The search covers 11 crystals that contain chlorine. The target is a band gap of 7.433 eV with a tolerance of 0.100 eV, and each candidate is calculated singly with HSE06@PBE in GPAW. Before these calculations, all structures had been relaxed with r2SCAN+D3(BJ).

The following table gives the known mean atomic mass of each candidate.

```
candidate  structure  mean atomic mass (u)
HgCl          I4/mmm                   118
Bi4S4I3Cl         Pm                   115
SiCl3           C2/m                    34
SrPbCl4       P4/nmm                    73
HgCl2         Cmc2_1                    90
TeCl2         rutile                    66
HfSnCl8           P2                    58
AlClO           Pmmn                    26
NbCl3O      P4_2/mnm                    43
SCl             Aea2                    34
ZrCl4           P2/c                    47
```

In crystals that contain chlorine, the band gap and the mean atomic mass have mostly varied in opposite directions in earlier results. The search relies on this tendency when choosing candidates.

The search starts with NbCl3O, which gives 4.020 eV.

The result is below the target. Moving to a lower mean atomic mass leads to AlClO, whose mean atomic mass is 26 u. The calculation gives 7.437 eV.

It meets the target of 7.433 eV within the tolerance. The search ends after two runs.